## Searching among crystals of space group P31m for a chosen band gap

Which of 15 crystals of space group P31m has a band gap of 1.542 eV, within 0.100 eV? Calculations with PBE in VASP are run for one candidate at a time.

Earlier calculations give the formation energy of each candidate. The values are listed below.

```
candidate      formation energy (eV/atom)
Cs3As5O9                          -1.4616
GePb6C5                            1.3004
Al5InAs6                          -0.4381
Al5InP6                           -0.5575
Li4Se6CO                          -0.3868
Al6As5P                           -0.5051
AlCoMo                            -0.0329
Al5GaSb6                          -0.1571
AlGa5P6                           -0.4482
Al6P5N                            -0.6798
Al5InSb6                          -0.1508
Zr3Hf2NbC3N3                      -1.1716
B6Sb2PN3                           0.5059
Al3Ga3Sb3AsP2                     -0.2733
Al5InN6                           -1.1387
```

For crystals of space group P31m, the band gap has mostly decreased as the formation energy increased in earlier results. The choice of the next candidate follows this pattern. For the first candidate, Al5GaSb6, the band gap is 0.693 eV. The target lies above this value. The next crystal should have a lower formation energy, and Al6P5N, at -0.6798 eV/atom, is chosen. Its result is 1.544 eV. With this result the sought crystal is found. The search is complete.